We sought the strain along the line at right angles to a shortest lattice vector under uniaxial stress at which the mean nearest-neighbour distance of In8Te2Se5S (single layer) reaches 2.657 Å, within 0.001 Å, using PBEsol calculations in VASP 6.6.1. Runs are available at -3, -1.5, 0, +1.5 and +3 % and at no other settings.

A calculation at 0 % gives a value of 2.644 Å. Because stretching a crystal usually moves its atoms apart, a result that is too low points towards +1.5 %. The calculation at that setting gives 2.651 Å. A linear estimate based on the last two points places the target near +2.8 %. We therefore ran at +3 %, the closest setting available, and obtained 2.657 Å. As this falls within the tolerance, the search stops, having taken three runs in total.

The table below lists all the calculations described above in the order in which they were carried out.

| strain (%) | mean nearest-neighbour distance (Å) |
|---|---|
| 0 | 2.644 |
| 1.5 | 2.651 |
| 3 | 2.657 |